Calculations with MACE-MPA-0+D3(BJ) (MACE) were used to establish which share of Te replaced by S brings the lattice parameter b of Bi2Te2Se (P2/m) to 4.24 Å, with a tolerance of 0.01 Å. Only the settings 0, 25, 50, 75 and 100 % were accessible in the calculations.

Starting at 100 %, the calculation yields 4.05 Å. The first run was made at one end of the available range, and its result was too low. Only settings on one side of it therefore remain, and the next run uses 75 %, which gives 4.12 Å.

A linear estimate from the last two points puts the target near 32 %, so the next run is at 25 %, the closest available setting. It yields 4.25 Å. The result meets the target of 4.24 Å within the tolerance, which ends the search.

The table below collects every run from the preceding text, in the order of execution.

| share replaced (%) | b (Å) |
|---|---|
| 100 | 4.05 |
| 75 | 4.12 |
| 25 | 4.25 |